Which of 12 films that contain oxygen has an ionisation energy of 4.8 eV, within 0.1 eV? Candidates are calculated one at a time with PBEsol using VASP 6.6.1.

Earlier calculations give the mean nearest-neighbour distance for every candidate. They are listed here.

\begin{tabular}{lrrr}
\hline
candidate & crystal structure & film & mean nearest-neighbour distance (Å) \\
\hline
MgZn3O4(11-20) & P3m1 & 6.5 Å & 1.9053 \\
MgSiO3(100) & C2/m & 12.3 Å & 1.7111 \\
GaInO3(0001) & R-3 & 4.7 Å & 1.9944 \\
Y2ScAlO6(11-20) & P-6m2 & 3.5 Å & 1.9459 \\
MgGeO3(100) & C2/m & 18.5 Å & 1.8099 \\
LiCoPO4(100) & I-4 & 4.8 Å & 1.6445 \\
NaIO4(001) & I4\_1/a & 11.7 Å & 1.9044 \\
ScInO3(11-20) & P6\_3/mmc & 5.1 Å & 2.0000 \\
Mg2ZnSnO4(110) & I4mm & 4.3 Å & 2.0001 \\
MgO(10-10) & wurtzite & 17.2 Å & 1.9478 \\
NbCuO3(11-20) & R-3c & 7.7 Å & 1.8705 \\
GeO2(100) & rutile & 8.9 Å & 1.8544 \\
\hline
\end{tabular}

For films that contain oxygen, earlier data link mean nearest-neighbour distance and ionisation energy in opposite directions. A larger mean nearest-neighbour distance mostly comes with a lower ionisation energy. The search follows this link.

The first crystal tried is Y2ScAlO6(11-20), with an ionisation energy of 5.9 eV. The result is above the target. The next candidate should have a larger mean nearest-neighbour distance. That is ScInO3(11-20), at 2.0000 Å, which gives 5.4 eV. The value exceeds the target. The search moves to a larger mean nearest-neighbour distance. Mg2ZnSnO4(110) has 2.0001 Å and gives 4.8 eV. The value for Mg2ZnSnO4(110), 4.8 eV, is within the tolerance. The search is complete.